We want to find the share of Si replaced by Sn at which the formation energy of SiO2 (P6_3/mmc) reaches -2.813 eV/atom, within 0.090 eV/atom. To answer this, we run PBEsol calculations in SIESTA 5.4.2. Calculations can be run only at the settings 0, 25, 50, 75 and 100 %.

The first run, at 50 %, gives -1.857 eV/atom. Since the result is too high and one run does not show which way to move, a second run follows at 0 %. It yields -2.761 eV/atom. Since this falls within the tolerance, the search ends after two runs.